The aim was to identify, among 8 films with (110) faces that contain oxygen, a crystal whose band gap equals 0.906 eV to within 0.100 eV. Calculations at the PBEsol level were run with VASP 6.6.1 for one candidate at a time.

Values of mean nearest-neighbour distance from earlier calculations are collected below for all candidates.

| candidate | crystal structure | film | mean nearest-neighbour distance (Å) |
|---|---|---|---|
| BaWO4(110) | I4_1/amd | 5.7 Å | 1.9233 |
| Mg2ZnSnO4(110) | – | 8 Å, Sn at the surface | 2.1048 |
| CdO(110) | zinc blende | 7.2 Å | 2.1305 |
| ZnO(110) | rock salt | 10.6 Å | 2.0722 |
| NaAgO(110) | I4/mmm | 6.6 Å | 2.1261 |
| Si2N2O(110) | Cmc2_1 | 9.4 Å | 1.6558 |
| ZrO2(110) | I4_1/amd | 7.1 Å | 1.9953 |
| Ti2N2O(110) | Cmc2_1 | 10.3 Å | 1.8219 |

Since, for films with (110) faces that contain oxygen, a larger mean nearest-neighbour distance has mostly been accompanied by a smaller band gap in earlier results, candidates are chosen with this in view. A first calculation for BaWO4(110) gave 4.652 eV. The value exceeds the target. Accordingly, CdO(110), whose mean nearest-neighbour distance is larger at 2.1305 Å, was calculated next and yielded 0.627 eV. A linear estimate from the last two results placed the target at a mean nearest-neighbour distance of about 2.1161 Å. The nearest candidate left was NaAgO(110) (2.1261 Å), which gave 1.547 eV. The search was stopped after three runs. As follows from the results collected and the rule applied, the wanted crystal should have a mean nearest-neighbour distance between 2.1261 Å and 2.1305 Å. No candidate in this interval remains to be tried. Of the values obtained, 0.627 eV for CdO(110) came closest to 0.906 eV.